# Finding the biaxial strain in the (0001) plane that gives GaSe (R3m) its wanted strain normal to the plane

For GaSe (R3m), we search for the biaxial strain in the (0001) plane that brings the strain normal to the plane to 1.10 %, within 0.20 %. Each run uses PBE+D3(BJ) in GPAW. Only the settings -3, -1.5, +1.5 and +3 % are available for a run, and the search stays within them.

We start at +1.5 % and obtain −1.01 %. So far the value is too low. We know that a crystal that is stretched in a plane usually gets thinner across it. This points to −3 % as the next setting, and it yields 1.88 %. From a straight line through the last two points, the target lies at about −1.8 %. The nearest setting, −1.5 %, gives 0.96 %. This meets the target of 1.10 % within the tolerance, after three runs in total.